Here is how I found the share of Cl replaced by Br at which TiCrCl6 (single layer) has a lattice parameter a of 6.527 Å, to within 0.009 Å. All runs were done with PET-OMat-S in UPET. The settings open to us are 0, 33.3, 50, 83.3 and 100 %, and no other values can be run.

I started at 0 % and got 6.175 Å. Since the starting run sat at the extreme end of the range and its result was already too low, the search could only move the other way. I tried 33.3 % next and got 6.307 Å.

A straight line through the last two runs reaches the target at about 89 %, and the nearest setting available is 83.3 %, which gave 6.508 Å. Going on in the same direction, to 100 %, seemed the natural next step, since the last one had not gone far enough. The result there was 6.553 Å. The search ended without a match. The target of 6.527 Å lies between the results for the neighbouring settings 83.3 % and 100 %, but neither comes within the tolerance. 83.3 % is the closer one, giving 6.508 Å. Interpolating linearly between the two, the target would be reached at about 90 %.